Which of 8 crystals of space group Imm2 reaches a density of states near the Fermi level of 0.53 states/eV per atom, within 0.02 states/eV per atom? To answer this, the density of states near the Fermi level is calculated with TPSS in VASP, one candidate after another.

Earlier calculations have already provided the volume per atom for every candidate, and these values are collected below.

<table>
<tr><th>candidate</th><th>volume per atom (Å³)</th></tr>
<tr><td>TiNbVN3</td><td>9.886</td></tr>
<tr><td>GePb5C4</td><td>21.765</td></tr>
<tr><td>Si2Ge2PbC</td><td>21.806</td></tr>
<tr><td>Si5GeC4</td><td>11.902</td></tr>
<tr><td>Si2Ge2SnC</td><td>19.539</td></tr>
<tr><td>TiNbCrN3</td><td>9.879</td></tr>
<tr><td>TiNbWN3</td><td>10.268</td></tr>
<tr><td>TiNbMoN3</td><td>10.287</td></tr>
</table>

For crystals of space group Imm2, earlier results indicate that a larger volume per atom mostly comes with a lower density of states near the Fermi level. This relation is used to direct the search.

For the first candidate, TiNbMoN3, the result is 0.49 states/eV per atom. The result is too low, so a candidate with a smaller volume per atom is needed, and TiNbCrN3, at 9.879 Å³, gives 0.53 states/eV per atom. It follows that this is the crystal being looked for, found after two runs.